Which of 8 crystals of space group P6_3/mmc that contain nitrogen has an elastic constant C12 of 227 GPa, within 4 GPa? We calculate the elastic constant C12 for one candidate at a time, with SevenNet-l3i5 in SevenNet.

Earlier calculations give the formation energy of each candidate. The table below lists them.

<table>
<tr><th>candidate</th><th>formation energy (eV/atom)</th></tr>
<tr><td>Ti3GaN2</td><td>-1.4508</td></tr>
<tr><td>MgTiN2</td><td>-1.1946</td></tr>
<tr><td>Ti3InN2</td><td>-1.3428</td></tr>
<tr><td>GaWN2</td><td>-0.1904</td></tr>
<tr><td>Hf4AlN3</td><td>-1.4640</td></tr>
<tr><td>Zr4AlN3</td><td>-1.4224</td></tr>
<tr><td>TiMoN2</td><td>-0.9529</td></tr>
<tr><td>Ti3AlN2</td><td>-1.4301</td></tr>
</table>

The formation energy helps us here. In earlier results for crystals of space group P6_3/mmc that contain nitrogen, crystals with a higher formation energy mostly also had a higher elastic constant C12.

1. We begin with Ti3InN2 and obtain 113 GPa.
2. Too low. We need a higher formation energy, so we take TiMoN2 (-0.9529 eV/atom). It gives 228 GPa.

It is within the tolerance, so the search ends with this crystal.